**Finding the biaxial strain in the (001) plane that gives Na2GeO3 (Cmc2_1) a desired volume per atom**

At which biaxial strain in the (001) plane does the volume per atom of Na2GeO3 (Cmc2_1) come to 14.43 Å³, within 0.02 Å³? We settle this by calculations with PBEsol in SIESTA. Calculations are available only at the following settings: 0, +0.75, +1.5 and +2.25 %.

The search opens with a run at +0.75 %, which gives 14.16 Å³. With the result too low, we can rely on a simple physical fact: stretching a crystal usually gives it more volume. The setting that this suggests next is +1.5 %, and it gives 14.29 Å³. From a linear estimate based on the last two runs, the target should be reached near +2.31 %. The closest setting we can use is +2.25 %, and it yields 14.42 Å³. With 14.42 Å³ at +2.25 %, the target of 14.43 Å³ is met, and the search ends after three runs.

The table below lists every run described above, in the order in which it was carried out.

```
strain (%),volume per atom (Å³)
0.75,14.16
1.5,14.29
2.25,14.42
```